The task is to find the biaxial strain in the (10-10) plane at which Ta3AlC2 (P6_3/mmc) has a density of 12.303 g/cm³, give or take 0.020 g/cm³. We use SevenNet-0 in SevenNet and try one setting after another. Only -1.5, -0.75, 0, +0.75 and +1.5 % are available as settings for the runs, and any answer must be chosen from among them.

At 0 %, the starting point of the search, the result is 12.257 g/cm³.

Because the current value is too low, we need to push it the other way. Here a basic physical fact helps: stretching a crystal usually lowers its density. Following it, we choose −0.75 % and obtain 12.336 g/cm³.

The target 12.303 g/cm³ lies between the results for −0.75 % and 0 %, which are neighbouring settings, yet neither result falls within the tolerance. The closer of the two is −0.75 %, with 12.336 g/cm³. A straight line between the two results would reach the target at about −0.44 %.